We sought the biaxial strain in the (001) plane at which the mean nearest-neighbour distance of CoSi2 (fluorite) reaches 2.306 Å to within 0.002 Å, using PBE calculations in CP2K 2026.2. Runs are available at -3, -1.5, 0, +1.5 and +3 % and at no other settings.

At 0 %, the initial run gave a value of 2.319 Å.

The value obtained so far was too high. Since stretching a crystal usually moves its atoms apart, the next run used -3 %, which gave 2.306 Å. The result is within the tolerance, and no further runs were needed. In total the search took two runs.